Adjusting the pressure to set the elastic constant C33 of NaYS2 (R-3m)

Calculations at the PBEsol level in VASP were used to locate the pressure at which NaYS2 (R-3m) attains an elastic constant C33 of 71.49 GPa, to within 0.50 GPa. Runs can be carried out only at 0, 0.5, 1 and 2 GPa, with no intermediate settings.

A first calculation at 1 GPa gives a value of 73.86 GPa. With the value above the target and only one point available, we added a run at 0 GPa, which yields 69.16 GPa. According to a linear estimate from the last two runs, the target is reached at about 0.50 GPa. At 0.5 GPa, the closest available setting, we find 71.50 GPa. The value is within the tolerance, which ends the search.